Setting the share of Ga replaced by Al to obtain a given effective electron mass for Ga8As7P (Cm)

For Ga8As7P (Cm), we search for the share of Ga replaced by Al that gives an effective electron mass of 0.042 mₑ, within 0.004 mₑ, using PBE as implemented in VASP 6.6.1. We compute this quantity only at 0, 25, 62.5 and 75 %.

At 75 %, the calculation yields 0.102 mₑ.

The search starts at one end of the range, where the value turns out too high. The remaining settings all lie on one side, and the run with 25 % returns 0.044 mₑ.

This run satisfies the tolerance and completes the search.